For Sn (I4/mmm), the biaxial strain in the (110) plane giving a volume per atom of 26.64 Å³ within 0.03 Å³ is located with LDA calculations in SIESTA 5.4.2. The accessible settings are limited to -2.4, -1.2, 0, +1.2 and +2.4 %.

The calculation at 0 % comes first and gives 26.26 Å³. The current value is too low, and stretching a crystal usually gives it more volume. Accordingly, +1.2 % is tried next and yields 26.49 Å³. From a straight line through the last two results, the target lies at about +2.0 %. We run at +2.4 %, the nearest setting available, and obtain 26.65 Å³. This is within tolerance of the target, and the search ends.